For Pb4Te2SeS (Pmm2), a density of 5.48 g/cm³ is wanted, within 0.10 g/cm³. The share of Pb replaced by Ge that gives it is found from PBE calculations in GPAW. Calculations can be carried out at 0, 25, 50, 75 and 100 %, and at no other settings.

A first run at 25 % gives 7.28 g/cm³.

This is too high. From one run, the direction is not known. So a second run is made at 50 %. It gives 6.58 g/cm³.

By a linear estimate, about 89 % is needed. This is rounded to 100 %. There, 5.45 g/cm³ is obtained.

The target of 5.48 g/cm³ is therefore reached within the tolerance. The search stops here.

All runs described above are listed below in the order in which they were made.

| share replaced (%) | density (g/cm³) |
|---|---|
| 25 | 7.28 |
| 50 | 6.58 |
| 100 | 5.45 |